# Progress on a search of crystals of space group I4_1md by density

This search covers 10 crystals of space group I4_1md. The aim is a density of 9.714 g/cm³, with a tolerance of 0.200 g/cm³, and the density is computed with r2SCAN in VASP for one candidate at a time.

Below is the mean atomic mass of each candidate, which is available before any of the new calculations.

| candidate | mean atomic mass (u) |
|---|---|
| LaRhAs | 105.6 |
| TaAlS4 | 56.0 |
| TaAlO4 | 45.3 |
| WP | 107.4 |
| LaIrGe | 134.6 |
| TaCrO4 | 49.5 |
| TaAlSe4 | 87.3 |
| CaCuAs | 59.5 |
| SnSiO4 | 35.1 |
| MoAs | 85.4 |

Earlier results for crystals of space group I4_1md show that those with a higher mean atomic mass mostly have a higher density. We use this to guide the choice of candidates. A first run for TaCrO4 yields 7.527 g/cm³. Since the value is too low, we picked TaAlSe4, which has a higher mean atomic mass of 87.3 u. The result is 6.230 g/cm³. The result for TaAlSe4 moved away from the target, against the rule of thumb, so the mean atomic mass is not all that counts. Since the value is too low, we picked LaIrGe, which has a higher mean atomic mass of 134.6 u. The result is 9.841 g/cm³. This crystal meets the target within the tolerance, so no further candidates were needed after three runs.